## The surface energy of films with (001) faces that contain nickel: a search for a target value

The task is to find, among 10 films with (001) faces that contain nickel, a crystal with a surface energy of 1.8 J/m², give or take 0.1 J/m². Calculations with LDA, carried out in CP2K 2026.2, are made for one candidate after another.

The mean nearest-neighbour distance of every candidate is already known from earlier calculations, as the following table shows.

| candidate | crystal structure | film | mean nearest-neighbour distance (Å) |
|---|---|---|---|
| Co3Ni2Si10(001) | C2/m | 8.0 Å | 2.27 |
| Ni3Sn2Bi2(001) | C2/m | 5.2 Å | 2.51 |
| NiSi(001) | P2_13 | 11.2 Å | 2.28 |
| VNi2(001) | Immm | 11.3 Å | 2.44 |
| Ni3Sn2Sb2(001) | C2/m | 5.1 Å | 2.48 |
| Ni(001) | fcc | 3.5 Å | 2.35 |
| Al4Ni3(001) | C2/m | 13.6 Å | 2.35 |
| NiB(001) | Cmcm | 5.9 Å | 1.90 |
| Ni2Cu3(001) | C2/m | 7.9 Å | 2.38 |
| In2Ni3Bi2(001) | C2/m | 15.4 Å | 2.57 |

Since earlier results for films with (001) faces that contain nickel show that a larger mean nearest-neighbour distance mostly goes with a lower surface energy, the mean nearest-neighbour distance of each candidate serves as a guide in choosing which one to try.

Taking Ni3Sn2Sb2(001) first, we obtain 0.9 J/m².

That result is too low, so a crystal with a smaller mean nearest-neighbour distance comes next: Al4Ni3(001), whose mean nearest-neighbour distance is 2.35 Å. It gives 1.8 J/m².

This crystal is therefore the one the search was looking for.